**Finding the biaxial strain in the (001) plane that gives Pt2Te2SeS (Pm) its desired in-plane stress**

Calculations with r2SCAN+rVV10, performed in VASP, are used to locate the biaxial strain in the (001) plane at which Pt2Te2SeS (Pm) has an in-plane stress of -2.3 GPa, within 0.2 GPa. Calculations are available only at the following settings: -2, -1, +1 and +2 %.

The search begins at +2 %, where the result is 1.9 GPa. It is well established that more stretching needs more tensile stress. As the current result was too high, the setting +1 % was the sensible next choice, and it returned 1.0 GPa.

A linear estimate from the two most recent results points to roughly -2.7 %. The closest setting that can be used is -2 %, and it yields -2.3 GPa. That meets the target: at -2 %, the value is -2.3 GPa, and the search ends after three runs.